Among 14 crystals of two elements, I searched for the one whose electronic permittivity is 4.5, with a tolerance of 0.2. I calculated the electronic permittivity for each candidate in turn using PBEsol in Quantum ESPRESSO. For the geometry of each crystal I used structures relaxed earlier with PBE. I started from earlier calculations of the band gap, which I collected for all candidates in this table:

```
candidate           band gap (eV)
Al2O3 (R-3c)                 5.76
AlAs (zinc blende)           1.39
MgO (rock salt)              4.38
LiF (rock salt)              8.70
PbF2 (fluorite)              4.32
ZrO2 (I4_1/amd)              3.84
BeO (wurtzite)               7.33
BaC2 (I4/mmm)                1.54
NaF (rock salt)              5.95
HfO2 (Pca2_1)                4.37
SiO2 (I-42d)                 5.72
NaCl (rock salt)             4.85
TiO2 (I4_1/amd)              2.07
BN (wurtzite)                4.98
```

For crystals of two elements, earlier results suggest that the electronic permittivity is mostly lower when the band gap is larger. I used this rule to pick candidates.

My first calculation was for LiF, with a result of 2.1. Since the result was below the target, I moved to a smaller band gap and tried Al2O3 (5.76 eV), which gave 3.3. Using the last two results for a linear estimate, I expected the target at a band gap of about 2.82 eV. Among the remaining crystals, TiO2 with 2.07 eV was the nearest, and its result was 6.7. A straight line through the last two results puts the target at a band gap of about 4.46 eV. Of the candidates left, MgO (4.38 eV) comes nearest, and it gave 3.3. A linear estimate from the last two results pointed to a band gap of about 3.56 eV. I picked ZrO2, with 3.84 eV, as the closest remaining crystal and obtained 4.5. So this is the crystal I was searching for, and I stopped at this point.